Calculations with PBEsol in GPAW were used to find the strain along [100] under uniaxial stress at which the volume per atom of Ga3AlAs4 (Pmm2) came to 23.23 Å³, to within 0.02 Å³. Runs were available for 0, +1, +2 and +3 %, and only for these.

Starting at 0 %, the calculation returned 23.01 Å³. The value so far was too low. Because stretching a crystal usually gives it more volume, the next run used +1 %, which gave 23.13 Å³.

A straight line through the last two runs reached the target at about +1.8 %. The nearest available setting was +2 %, which gave 23.24 Å³. This lay close enough to 23.23 Å³, and the search was ended after three runs.